Finding the pressure that gives Ge (P6_3/mmc) a chosen volume per atom

Calculations with Tersoff, run in LAMMPS, can tell us at which pressure the volume per atom of Ge (P6_3/mmc) comes to 22.06 Å³, within a tolerance of 0.08 Å³. Only the following settings can be computed: 0, 1.5, 3 and 6 GPa.

The first run, at 1.5 GPa, gives 22.20 Å³. With the current result too high, physics offers a clear hint: pressure lowers the volume per atom. Following that hint, the search moves to 6 GPa, which gives 21.13 Å³. One of the runs at 1.5 GPa and 6 GPa is above the target and the other below it. A run at 3 GPa, in between, gives 21.82 Å³. The search ends without a match. Between 1.5 GPa and 3 GPa, which sit next to each other among the available settings, the result passes through 22.06 Å³, but neither run lands close enough. Of the two, 1.5 GPa comes nearest, at 22.20 Å³. Interpolating in a straight line suggests the target would be reached at about 2.1 GPa.